Among 14 crystals that contain gallium, the one sought has a minimum direct gap of 4.738 eV, allowing 0.100 eV. Its minimum direct gap is obtained candidate by candidate with G0W0@HSE06 in VASP. All structures were first relaxed with r2SCAN.

Known values of mean atomic mass for all candidates are listed below.

| candidate | structure | mean atomic mass (u) |
|---|---|---|
| LiGaSeS | I2_12_12_1 | 46.92 |
| GaAlN2 | R-3m | 31.18 |
| Ba2TaGaO6 | Fm-3m | 62.13 |
| AlGa2As2P | Imm2 | 57.87 |
| GaAgHg2Se3S | Cm | 105.97 |
| Ga2InAs2P | Imm2 | 72.51 |
| Ga3InAs4 | P-43m | 77.96 |
| HfZnGa2N4 | I-42m | 54.92 |
| GaInN2 | R-3m | 53.14 |
| ZnGa2SiN4 | I-42m | 36.12 |
| ZnGa2SnN4 | I-42m | 47.45 |
| AlGa2In2P5 | R3m | 55.09 |
| Sc2AlGaN4 | I-4 | 30.33 |
| AlGa2In2As5 | R3m | 77.07 |

Within crystals that contain gallium, earlier results link a higher mean atomic mass to a smaller minimum direct gap in most cases, which guides the choice of candidates.

For AlGa2As2P, the first candidate, the calculation gives 2.516 eV. Since the result falls short of the target, GaAlN2 follows, its mean atomic mass being lower at 31.18 u. The result is 4.694 eV. This crystal matches the target of 4.738 eV and is the one that was looked for. The search ends after two runs.